### A search over strain along [0001] under uniaxial stress for a chosen density of AlIn3O6 (R3)

For AlIn3O6 (R3), the question was at which strain along [0001] under uniaxial stress its density would equal 6.57 g/cm³, to within 0.01 g/cm³. Runs with SevenNet-l3i5 in SevenNet 0.13.0 were made to answer it. Only the settings -2.4, -1.6, -0.8 and 0 % were available for the runs.

The first value obtained, at −1.6 %, was 6.55 g/cm³.

At this stage the result was too low. It is known that stretching a crystal usually lowers its density, so the search moved to −2.4 %. There the value was 6.58 g/cm³. The result lay within the tolerance of the target, so the search for 6.57 g/cm³ was complete after two runs.